**Finding the pressure that gives MgSiO3 (R-3) the wanted linear thermal expansion coefficient at 300 K**

Goal: the pressure that brings the linear thermal expansion coefficient at 300 K of MgSiO3 (R-3) to 5.44 ×10⁻⁶/K, within 0.09 ×10⁻⁶/K. Each run is a calculation with PET-OMAD-S in UPET. The setup allows runs at 0, 3, 6, 9 and 12 GPa, with no settings in between or beyond these.

First run: at 0 GPa, the value is 6.79 ×10⁻⁶/K. The starting point was the extreme setting, and the value it produced was too high. Because no setting lies further out, the remaining candidates are all on one side. Running 3 GPa gives 6.22 ×10⁻⁶/K. From the last two runs, a linear estimate gives 7.1 GPa. The closest setting available is 6 GPa, and it gives 5.69 ×10⁻⁶/K. Still short of the target in the same direction. The run at 9 GPa gives 5.24 ×10⁻⁶/K. Result: no suitable setting. 6 GPa and 9 GPa are adjacent, and the target of 5.44 ×10⁻⁶/K falls between their values, though neither is within the tolerance. Of the two, 9 GPa is closer, giving 5.24 ×10⁻⁶/K. Linear interpolation suggests the target would be met at about 7.7 GPa.